## Finding the strain along [110] under uniaxial stress that gives ZrSO (P4/nmm) a chosen minimum direct gap

Using PW91 in ABINIT, we look for the strain along [110] under uniaxial stress at which ZrSO (P4/nmm) has a minimum direct gap of 0.75 eV, give or take 0.01 eV. The geometries used here come from an earlier relaxation with PBEsol. The available settings are 0, +1, +2 and +3 %. Calculations at any other setting cannot be requested.

Our first setting is 0 %. The result is 0.72 eV. With the first result too low and the first setting already at the edge of the range, there is only one direction left to search. Running +2 % next gives 0.78 eV. Fitting a straight line to the last two runs places the target at about +1.0 %. We take +1 %, the nearest available setting, which yields 0.75 eV. With that, the target is reached within the tolerance and the workflow stops.